I am searching for the share of Si replaced by Ge that brings the band gap of Si5SnN8 (Pm) to 2.332 eV, within 0.060 eV. Each run is a PBEsol calculation in VASP 6.6.1. The settings open to me are 0, 40, 60, 80 and 100 %, and nothing else.

Starting at 80 %, I get 1.895 eV. Too low. With a single point I cannot tell the direction, so I tried 40 % as well and got 2.523 eV. The linear estimate from the last two runs is about 52 %. I used 60 %, the closest setting, and got 2.211 eV. End of search, no setting found. The results for the neighbouring settings 40 % and 60 % bracket 2.332 eV, yet both miss the tolerance. Best is 60 %, giving 2.211 eV. By linear interpolation the target would sit near 52 %.